# Search over pressure for the lattice parameter c of HfTi2MoN4 (P3m1)

Target: lattice parameter c of 10.6505 Å for HfTi2MoN4 (P3m1), within 0.0040 Å. Setting to vary: pressure. Calculations with PET-MAD-S 1.6 in UPET 0.3.1. Settings are limited to 0, 1.5, 3, 4.5 and 6 GPa. Other values cannot be run.

First run at 4.5 GPa: 10.6326 Å. So far the value is too low. We know that pressure usually shortens the lattice parameters. That points to 3 GPa, which gives 10.6527 Å.

This is within the tolerance of the target. The search ends. Interpolated: 10.6505 Å exactly at about 3.16 GPa.